It was to be determined at which biaxial strain in the (0001) plane the band gap of Li2MgMn3O8 (R-3m) comes to 0.93 eV within 0.01 eV. Calculations were performed with Quantum ESPRESSO at the PBE level. No runs can be carried out except at -2.4, -1.6, -0.8 and 0 %.

At 0 %, a value of 0.98 eV was obtained in the first run.
A value above the target was obtained in the first run, which used a setting at one end of the range. The search is therefore continued on the one remaining side, with -1.6 %. The result is 0.88 eV.
Drawing a straight line through the last two points yields about -0.80 % for the target. The next run was therefore performed at -0.8 %, giving 0.93 eV.
This lies within the tolerance, and the search is ended.

In the table below, each run described above is given in the order of execution.

| strain (%) | band gap (eV) |
|---|---|
| 0 | 0.98 |
| -1.6 | 0.88 |
| -0.8 | 0.93 |